Adjustment of pressure to set the volume per atom of ZnSnO2 (P4mm)

The pressure is sought at which ZnSnO2 (P4mm) has a volume per atom of 14.1 Å³, with a tolerance of 0.1 Å³. Calculations with LDA in SIESTA decide the question. Calculations are available only at the following settings: 0, 1.5, 3 and 4.5 GPa.

A first calculation at 0 GPa returns 15.8 Å³. Present result: too high. Relevant relation: pressure lowers the volume per atom. Next setting: 3 GPa. Result at 3 GPa: 14.4 Å³. The last step moved in the right direction but not far enough, so the next run is at 4.5 GPa, further on. It gives 13.9 Å³. No available setting meets the tolerance. The target 14.1 Å³ lies between the results for 3 GPa and 4.5 GPa, which are neighbouring settings, but neither result is close enough. The closer of the two is 4.5 GPa, with 13.9 Å³. Linear interpolation between the two results reaches the target at about 3.9 GPa.

The following table lists each run described above, in the order performed.

| pressure (GPa) | volume per atom (Å³) |
|---|---|
| 0 | 15.8 |
| 3 | 14.4 |
| 4.5 | 13.9 |